### Crystals that contain arsenic: screening for a target volume per atom

Among 11 crystals that contain arsenic, a crystal with a volume per atom of 17.0 Å³ is sought, within a tolerance of 0.6 Å³. Each candidate is calculated in turn, with rev-vdW-DF2 in CP2K. As a guide, the mean atomic mass of each candidate is tabulated below.

```
candidate,mean atomic mass (u)
AlGa2AsN2 (C222_1),44.9
Ge2BiAsTe5 (P3m1),118.6
In2AsP (Pmn2_1),83.9
PtAs2 (CdI2 type),115.0
AlAs (wurtzite),51.0
As2Te2S (R3m),87.4
In5As3P2 (R3m),86.1
B2AsN (P-4m2),27.6
Ba8Bi2AsP (Amm2),135.2
HfRh3Ir3As4 (Amm2),124.0
AlGa2AsP2 (C222_1),50.5
```

The choice is guided by a trend seen in earlier results for crystals that contain arsenic: where the mean atomic mass is higher, the volume per atom is mostly larger as well.

First, AlAs was calculated, giving 23.5 Å³. As the value is too high, the search moved to a lower mean atomic mass, choosing B2AsN (27.6 u). The calculation gave 9.7 Å³. A linear estimate from the last two results placed the target at a mean atomic mass of about 40.0 u. The nearest candidate left was AlGa2AsN2 (44.9 u), which gave 14.8 Å³. Drawing a straight line through the previous two results pointed to a mean atomic mass of about 52.4 u. Among those left, AlGa2AsP2 (50.5 u) was closest. Its result was 21.7 Å³. After four runs, no crystal meeting the condition has been found. The results and the search rule together place the mean atomic mass of the wanted crystal between 44.9 u and 50.5 u, a range that no remaining candidate occupies. Nearest to the target of 17.0 Å³ was AlGa2AsN2, with 14.8 Å³.